**Screening crystals of space group Cmcm for a target density**

Which of 12 crystals of space group Cmcm has a density of 7.3 g/cm³, within 0.2 g/cm³? We calculate the density one candidate at a time with LDA in SIESTA 5.4.2.

The table lists each candidate with its known mean atomic mass.

```
candidate  mean atomic mass (u)
PbS                       119.6
Al2Cu                      39.2
VGa                        60.3
CdSO4                      34.7
PbSe                      143.1
PbTe                      167.4
LiTaO3                     47.2
CuO2                       31.8
ZrGa2                      76.9
Ba2SrO3                    68.4
Al3NiCuRh                  51.0
HfB                        94.7
```

For crystals of space group Cmcm, a higher density has mostly been found together with a higher mean atomic mass, and the selection relies on this.

For Al3NiCuRh, the first candidate, the density comes out as 6.7 g/cm³.

Since the value lies below the target, we choose VGa, a crystal with a higher mean atomic mass (60.3 u). It returns 7.5 g/cm³.

This is the crystal sought, and the search ends after two runs.